The target is a volume per atom of 19.79 Å³ for Si (diamond), within 0.02 Å³. I varied the strain along [111] under uniaxial stress and calculated each setting with WC in ABINIT 10.8.3. The runs are limited to -3, -2, -1 and 0 %.

The first run, at 0 %, gives 20.03 Å³. Right now the value is too high. Since stretching a crystal usually gives it more volume, I moved to −1 %. The value there is 19.90 Å³. A straight line through the last two runs reaches the target at about −1.8 %. The nearest available setting is −2 %, which gives 19.78 Å³. That is close enough to the target of 19.79 Å³, and I stopped there.